**Finding the strain along [0001] under uniaxial stress that gives Li2TiWO6 (R3) a wanted volume per atom**

The task: find the strain along [0001] under uniaxial stress at which Li2TiWO6 (R3) has a volume per atom of 9.913 Å³, to within 0.005 Å³. Each run is a PET-OMAD-S calculation in UPET 0.3.1. Only the settings -2.25, -1.5, -0.75 and 0 % are available for runs.

A first run at 0 % gives 9.951 Å³. The value is too high. Since stretching a crystal usually gives it more volume, the next setting to try is -0.75 %, which gives 9.916 Å³. That is close enough to the target of 9.913 Å³, and we are done after two runs.